This section searches 13 crystals that contain zirconium for one with a minimum direct gap of 3.02 eV, to within 0.07 eV. Candidates are calculated one at a time with r2SCAN in VASP 6.6.1.

Earlier calculations provide the formation energy of each candidate, and the table below summarises them.

```
candidate	formation energy (eV/atom)
ZrHf2SnS8 (I-42m)	-1.3007
Zr2HfO6 (P-3m1)	-3.7795
ZrHfN2O (Cm)	-2.4686
Zr2HfPb3O9 (Cmmm)	-2.7489
ZrHf2SiO8 (C222)	-3.4973
ZrSiSn2O6 (Amm2)	-2.4247
CaZrO3 (cubic perovskite)	-3.4532
Ba3ZrTi2O9 (Pmm2)	-3.5110
Ba4Zr5PbO15 (P4/mmm)	-3.4635
Zr3Ge3N8 (R3)	-0.8165
ZrTi3O8 (Immm)	-3.4336
SrZr2SnO6 (Cmmm)	-3.1038
ZrSnPb2O6 (Amm2)	-2.1859
```

For crystals that contain zirconium, it is known from earlier results that the formation energy and the minimum direct gap mostly move in opposite directions: those with a higher formation energy tend to have a smaller minimum direct gap. This served as a guide in choosing.

The search begins with ZrSiSn2O6, for which the calculation gives 2.39 eV.

The value falls short of the target, and the search therefore moves to a lower formation energy. For SrZr2SnO6, with a formation energy of -3.1038 eV/atom, the result is 2.70 eV.

This is too low, so a crystal with a lower formation energy is tried next: ZrTi3O8, whose formation energy is -3.4336 eV/atom. It gives 2.51 eV.

The result for ZrTi3O8 moved away from the target, contrary to the rule of thumb, which shows that the formation energy is not the only factor. The search nevertheless continues. With the result too low, Zr2HfO6 is chosen next for its lower formation energy of -3.7795 eV/atom. It gives 4.22 eV.

A linear estimate from the two most recent results places the target near a formation energy of -3.5368 eV/atom. Among the crystals left, Ba3ZrTi2O9, with -3.5110 eV/atom, is closest and yields 2.98 eV.

With this result the search is complete: this crystal is the one that was looked for, and it took five runs to find it.